We search 12 crystals that contain indium for a Young's modulus of 54.12 GPa, within 4.00 GPa. One candidate is calculated at a time, with PET-MAD-S 1.6 in UPET.

For each candidate, the volume per atom is known from earlier calculations. The table shows these values.

| candidate | structure | volume per atom (Å³) |
|---|---|---|
| Al3Ga2InP2N4 | Cm | 14.36 |
| Ga3In3AsP5 | P3m1 | 23.35 |
| ZrHf3In6Au6 | I-42m | 19.73 |
| Ba3Al2In2 | Immm | 36.69 |
| YAlIn2N4 | Cm | 14.72 |
| AlGa2In3AsN5 | P3m1 | 14.97 |
| AlIn2F9 | P-3m1 | 15.47 |
| GaIn6As7 | R3m | 27.63 |
| Al2InBi3 | P3m1 | 34.25 |
| Al3GaInSb5 | R3m | 30.46 |
| Ba2MgInSiGe | Cm | 30.90 |
| Ga2In2BiSbP2 | P3m1 | 28.04 |

The choice follows a trend seen in earlier results for crystals that contain indium. When the volume per atom is larger, the Young's modulus is mostly lower. Candidate 1 is YAlIn2N4, with a result of 137.27 GPa. Above the target, so we move to a larger volume per atom. Al3GaInSb5 has 30.46 Å³ and gives 64.14 GPa. A straight line through the last two results points to a volume per atom of about 32.62 Å³. So Al2InBi3, with 34.25 Å³, is next. This gives 57.50 GPa. This crystal is the match. The search took three runs.